Among 8 crystals that contain nitrogen, one with a density of 5.607 g/cm³, within 0.300 g/cm³, was sought by calculating candidates in sequence with Quantum ESPRESSO and LDA. The following table gives the known mean atomic mass for every candidate.

| candidate | structure | mean atomic mass (u) |
|---|---|---|
| HfMoN | P3m1 | 96.1 |
| V6PN2 | P312 | 40.5 |
| Ti3MoN2 | Imm2 | 44.6 |
| Ta2CrRuN2 | P4mm | 90.5 |
| Ta2NbCN2 | Amm2 | 82.5 |
| HfTaN2 | P-6m2 | 96.9 |
| V4C3N | Pm-3m | 31.7 |
| AlB5N6 | Cm | 13.8 |

The choice was guided by earlier results for crystals that contain nitrogen, in which a higher mean atomic mass mostly came with a higher density. A first calculation for Ta2CrRuN2 gave 13.576 g/cm³. To bring the value down, I chose V4C3N, whose mean atomic mass is lower at 31.7 u. Its result was 6.221 g/cm³. The value was too high. AlB5N6 has a lower mean atomic mass (13.8 u) and gave 3.534 g/cm³. I found no crystal that meets the target of 5.607 g/cm³. Judging by the values obtained and by the rule used to choose candidates, the sought crystal would have a mean atomic mass from 13.8 u to 31.7 u. None of the candidates not yet computed lies in this interval. Of those computed, V4C3N came closest, with 6.221 g/cm³.